We want the lattice parameter a of Mg2Ge (antifluorite) to come to 6.3404 Å, give or take 0.0050 Å, and we look for the pressure that does this. Each run is an r2SCAN calculation in GPAW. Our choice is restricted to 0, 1, 2 and 3 GPa, because these are the only settings at which a run can be done.

The starting run at 3 GPa comes out at 6.2717 Å. At this point the value is too low. Recall that pressure usually shortens the lattice parameters. Following this, we move to 2 GPa, which gives 6.3034 Å. Fitting a straight line through the last two results gives about 0.8 GPa. The next run is at 1 GPa, as close as we can get, and it gives 6.3373 Å. Since this lies within the tolerance, we stop here.